Crystals of space group P4/mmm screened by maximum zone-centre phonon frequency without LO shift

Our candidates are 14 crystals of space group P4/mmm. The goal is a maximum zone-centre phonon frequency without LO shift of 136.3 cm⁻¹, within 20.0 cm⁻¹. Each calculation uses PET-MAD-S 1.6 in UPET 0.3.1 and covers one crystal. We already know the volume per atom of each candidate from earlier calculations:

\begin{tabular}{lr}
\hline
candidate & volume per atom (Å³) \\
\hline
CsTlF2 & 24.54 \\
CsAgClF & 29.73 \\
GaCu & 13.40 \\
NaBr2Cl & 32.65 \\
InAg2Au & 18.51 \\
RbTlPb2I6 & 49.78 \\
BaSrTi2O6 & 12.33 \\
TlAuAs2 & 23.19 \\
Cd3PtTeSe3 & 22.79 \\
Sr6GeSN2 & 26.45 \\
AlMo3 & 15.27 \\
HfTaC2 & 11.70 \\
CuSnPF & 17.38 \\
ReMoO6 & 13.37 \\
\hline
\end{tabular}

To choose, we use what earlier results show for crystals of space group P4/mmm. Those with a larger volume per atom mostly have a lower maximum zone-centre phonon frequency without LO shift.

Our first calculation is for NaBr2Cl. It gives 286.8 cm⁻¹. This is too high, so we go to a crystal with a larger volume per atom. That is RbTlPb2I6, with 49.78 Å³. Its result is 126.9 cm⁻¹. That is close enough to 136.3 cm⁻¹. This crystal is the one we wanted.